**Search over biaxial strain in the (0001) plane for the wanted volume per atom of NiPd (R-3m)**

For NiPd (R-3m), we are looking for the biaxial strain in the (0001) plane that gives a volume per atom of 12.581 Å³ within 0.020 Å³. Each run is a PBEsol calculation in VASP 6.6.1. The available settings are -0.75, 0, +0.75 and +1.5 %, and nothing in between can be run.

Starting from +0.75 %, we get 12.813 Å³. So far the result is too high. Since stretching a crystal usually gives it more volume, we moved to 0 % next, and that gave 12.694 Å³. A linear estimate from the last two runs points to about -0.71 %. The nearest available setting is -0.75 %, and it gives 12.575 Å³. That is within the tolerance, so the search ends here after three runs.